For AlIn3P4 (P-43m), the aim is an in-plane stress of -1.32 GPa within 0.20 GPa. The biaxial strain in the (001) plane is varied, and each setting is calculated with r2SCAN in GPAW. The available settings for this search are -2.4, -1.2, +1.2 and +2.4 %, so the answer has to be taken from these alone.

We begin at -2.4 %, which yields -2.69 GPa. Because more stretching needs more tensile stress, a result that is too low tells us which side of the range to try next. We therefore choose -1.2 % and obtain -1.29 GPa. The search is therefore complete after two runs.